Find, among 12 crystals that contain gallium, one with a band gap of 0.477 eV within 0.070 eV. Each candidate is calculated in turn with MS2 in GPAW 26.7.0. Before these calculations, the crystal structures were relaxed with PBE.

The mean atomic mass of each candidate is already known:

| candidate | structure | mean atomic mass (u) |
|---|---|---|
| Al3GaSb4 | P-43m | 80 |
| AlGa3Sb4 | P-43m | 90 |
| GaIn3Sb4 | P-43m | 113 |
| GaIn3As4 | P-43m | 89 |
| NaAlGaAgO4 | P3m1 | 36 |
| AlGaBP3 | P3m1 | 33 |
| Ga2AsP | Pmc2_1 | 61 |
| Ga4SbAs2P | Pm | 73 |
| Ga4As3P | Cm | 67 |
| GaAlP2 | R3m | 40 |
| GaIn3P4 | P-43m | 67 |
| AlGaInP3 | Imm2 | 51 |

Earlier results for crystals that contain gallium show mean atomic mass and band gap mostly moving in opposite directions: a higher mean atomic mass, a smaller band gap. The next candidate is chosen accordingly.

Candidate 1 is Ga2AsP, which gives 1.269 eV.

The result is above the target, so we move to a higher mean atomic mass and take AlGa3Sb4, at 90 u. Result: 0.457 eV.

This is the crystal sought, found after two runs.